The goal is an in-plane Young's modulus of 66 N/m, within 3 N/m, and the candidates are 11 single layers. Calculations with PBEsol in ABINIT are done for one candidate at a time. Earlier calculations give the mean nearest-neighbour distance of each candidate, as listed below.

| candidate | mean nearest-neighbour distance (Å) |
|---|---|
| ZrSe2 | 2.69 |
| SnSe2 | 2.71 |
| PbI2 | 3.22 |
| MoTe2 | 2.71 |
| SnS2 | 2.57 |
| GaS | 2.33 |
| PbBr2 | 3.03 |
| GaTe | 2.55 |
| PbCl2 | 2.89 |
| MoSe2 | 2.52 |
| GaSe | 2.45 |

The selection is guided by a trend seen in earlier results for single layers: a larger mean nearest-neighbour distance mostly comes with a lower in-plane Young's modulus. First, PbBr2 is calculated, giving 14 N/m. The result is below the target. We therefore move to a crystal with a smaller mean nearest-neighbour distance, namely SnS2 (2.57 Å), which gives 71 N/m. Since the value is too high, the next choice is ZrSe2, with a larger mean nearest-neighbour distance of 2.69 Å. The result is 66 N/m. With this result, the search for a crystal near 66 N/m is complete.